Task: find the pressure at which GaAs (zinc blende) has a band gap of 0.31 eV, within 0.03 eV. The runs use PBE in VASP. The choice of setting is limited to 0, 1.5, 3 and 6 GPa.

The calculation at 0 GPa comes first. It gives 0.16 eV. Run one used an end setting and came out too low. That leaves settings on one side only. Next is 1.5 GPa, which gives 0.33 eV. This is within the tolerance. The search ends.